For CaGa2 (P6_3/mmc), we vary the pressure until the lattice parameter a matches 4.4264 Å within 0.0020 Å. All runs use PET-MAD-S 1.6 in UPET 0.3.1. The available settings are limited to 0, 0.5, 1 and 2 GPa.

The first run, at 0 GPa, gives 4.4459 Å. We know that pressure usually shortens the lattice parameters. As the present value is too high, the search continues with 1 GPa and obtains 4.4271 Å. This meets the target: at 1 GPa, the value is 4.4271 Å, after two runs in total.